This search looks among 8 sheets that contain iodine for one whose electron affinity equals 3.6 eV, within 0.1 eV. Candidates are calculated one after the other with LDA in GPAW. The crystal structures used here were relaxed beforehand with r2SCAN+D3(BJ).

For each candidate, the band gap is already known from previous calculations and is listed below.

```
candidate          form  band gap (eV)
SbI3       single layer           2.15
YSbI6      single layer           2.69
BiI3           2 layers           2.36
MgI2           3 layers           3.66
Mg4I5Br3       2 layers           3.68
HgI2           5 layers           1.14
BiSbS2I2       2 layers           1.49
PbI2       single layer           2.37
```

For sheets that contain iodine, earlier results indicate that the electron affinity is mostly smaller where the band gap is larger. The search uses this to decide which candidate to try.

The first calculation is for BiI3. Its electron affinity comes out as 4.3 eV. The result is above the target. The search therefore moves to a crystal with a larger band gap, MgI2 (3.66 eV), which gives 3.0 eV. To bring the value up, the next candidate should have a smaller band gap. The choice is YSbI6, at 2.69 eV, which gives 3.6 eV. At 3.6 eV, the value for YSbI6 is within the tolerance. The search is complete after three runs.